### Strain along [010] under uniaxial stress needed for a chosen volume per atom in CoPd2PtSi4 (Pm)

The volume per atom of CoPd2PtSi4 (Pm) should come to 14.343 Å³, give or take 0.005 Å³. We vary the strain along [010] under uniaxial stress and compute the volume per atom with PET-OMat-S in UPET. The available settings are 0, +1, +2 and +3 %. No other settings can be run.

A first calculation at 0 % returns 14.281 Å³. So far the result is too low. We know that stretching a crystal usually gives it more volume. This points to +2 %, which gives 14.341 Å³. That is close enough to 14.343 Å³. The search stops after two runs.